Our target is a density of 5.461 g/cm³ for Fe2CoO4 (spinel), within 0.009 g/cm³, and the setting to vary is the pressure. Each run is a rigid-ion Morse calculation in LAMMPS. Any answer has to come from a short list, since runs are available at 0, 1.5, 3 and 6 GPa and nowhere in between.

A first calculation at 1.5 GPa comes out at 5.445 g/cm³.

Because pressure raises the density, a value that is too low points towards 3 GPa. Running that setting yields 5.488 g/cm³.

No setting meets the target of 5.461 g/cm³. It lies between the values for the adjacent settings 1.5 GPa and 3 GPa, and both fall outside the tolerance. 1.5 GPa comes closest, with 5.445 g/cm³. A simple linear interpolation puts the crossing point at around 2.1 GPa.